The aim is to find, among 10 crystals that contain aluminium, one with a maximum zone-centre phonon frequency without LO shift of 406.03 cm⁻¹, to within 20.00 cm⁻¹. Candidates are calculated one after another with PET-MAD-S 1.6, using UPET. We already have the mean atomic mass for all candidates, as listed here.

```
candidate,mean atomic mass (u)
Ti3Al2W (P4/mmm),63.6
ScAlIn2N4 (I-42m),44.7
AlIn2AsP2 (P-3m1),65.6
AlGaAg2S4 (I-4),55.1
Al7As6P (R3),47.8
AlGa3In2N6 (P3m1),45.8
AlGa2P3 (I-4m2),43.2
AlCuO2 (P6_3/mmc),30.6
Sc3AlN4 (I4/mmm),27.2
YSc2AlN4 (Cm),32.7
```

The choice is guided by a trend seen earlier for crystals that contain aluminium. Those with a higher mean atomic mass mostly show a lower maximum zone-centre phonon frequency without LO shift.

First calculated: Sc3AlN4, giving 612.36 cm⁻¹.

That is above the target, so the next candidate has a higher mean atomic mass: ScAlIn2N4, at 44.7 u. It gives 662.97 cm⁻¹.

Against expectation, the result for ScAlIn2N4 is further off. So more than the mean atomic mass matters, and we keep searching. Since the value lies above the target, we take Ti3Al2W, whose mean atomic mass is higher at 63.6 u. Its result is 339.35 cm⁻¹.

From the last two results, a straight line meets the target at a mean atomic mass of roughly 59.7 u. Among those left, AlGaAg2S4 is nearest with 55.1 u, and its result is 418.88 cm⁻¹.

That matches the target 406.03 cm⁻¹ within the tolerance, and the search ends after four runs.